Dependence of the mean nearest-neighbour distance of RuMo (WC type) on thickness of a film with (11-20) faces

This section determines the thickness of a film with (11-20) faces at which the mean nearest-neighbour distance of RuMo (WC type) reaches 2.6547 Å, within 0.0060 Å, using PET-OMat-S calculations in UPET 0.3.1. Calculations are available only at the settings 4.1, 6.8, 9.6 and 12.3 Å.

The opening run is made at 6.8 Å and gives 2.6094 Å.

This value is too low, and a single run does not show which direction to take, so a second run is made at 12.3 Å. It gives 2.6513 Å. This value lies within the tolerance of the target, so the search stops here.